### Which biaxial strain in the (010) plane gives ZnCdSeS (Pmm2) the volume per atom I want

To find the biaxial strain in the (010) plane at which the volume per atom of ZnCdSeS (Pmm2) comes to 24.439 Å³, give or take 0.040 Å³, I did a series of PBE runs in VASP. I have -1, 0, +1 and +2 % to choose from when setting up runs, and nothing in between.

First run: 0 %, result 24.720 Å³.

The result so far is too high. Since stretching a crystal usually gives it more volume, I moved to -1 %, which gives 24.442 Å³.

This lies within the tolerance, which ends the search after two runs.